At which share of S replaced by Te does WMoSe2S2 (Pm) attain a formation energy of -0.7365 eV/atom within 0.0200 eV/atom? I address this question with r2SCAN+D3(BJ) in VASP. For this question I was limited to 0, 25, 50, 75 and 100 %.

At 0 %, the first calculation yields -0.8500 eV/atom. My first result, obtained at one limit of the settings, was below the target. With only one direction left to explore, I ran 50 % next and obtained -0.6274 eV/atom.

Drawing a straight line through the two most recent results, I place the target at about 25 %. The calculation at 25 %, the closest setting available, yields -0.7344 eV/atom. This is close enough to -0.7365 eV/atom to meet the tolerance, and I stopped there.